We look among 14 crystals of space group R3m for one whose shear modulus is 22.9 GPa, to within 5.0 GPa. Each candidate is calculated separately with PBEsol in the unnamed plane-wave code.

From earlier calculations, the mean nearest-neighbour distance of each candidate is already known:

```
candidate     mean nearest-neighbour distance (Å)
Ga4In3Sb7                                  2.6933
ZnCd4Te3Se2                                2.6447
VGa3O7                                     1.7976
TiWN                                       2.0772
NbAlC                                      2.0896
GeSnSeS                                    2.7253
HfVWC2                                     2.1182
Cu3AgGe4P4S4                               2.2407
ZrTiGe                                     2.5431
AlGa3Sb3P                                  2.5031
Sr2ClF3                                    2.4872
Al2AsP                                     2.3918
HfTiC                                      2.1564
NaMoSO                                     2.2663
```

In earlier results for crystals of space group R3m, mean nearest-neighbour distance and shear modulus mostly move in opposite directions: a larger mean nearest-neighbour distance, a lower shear modulus. That tells us where to look.

The first crystal calculated is TiWN. Result: 88.7 GPa.

Too high. So next a crystal with a larger mean nearest-neighbour distance: Sr2ClF3, whose mean nearest-neighbour distance is 2.4872 Å. It gives 18.8 GPa.

This is the crystal that was sought, with a value matching 22.9 GPa.